## Reaching a chosen lattice parameter a in YNi5 (P6/mmm) by adjusting share of Ni replaced by Fe

We want to find the share of Ni replaced by Fe at which YNi5 (P6/mmm) attains a lattice parameter a of 4.8168 Å, to within 0.0010 Å. This is done with a series of calculations using PBEsol in VASP. A run is possible at each of 0, 3.33, 6.67 and 10 %, and these are the only settings we can use.

We begin at 10 %, where the calculation yields 4.8307 Å. With the first setting at the end of the range giving a value that is too high, there is only one direction left in which to look. The search therefore continues with 3.33 %, which yields 4.8163 Å. This meets the target of 4.8168 Å within the tolerance, and so the search is finished. If we interpolate between the calculated points, the value of exactly 4.8168 Å corresponds to roughly 3.56 %.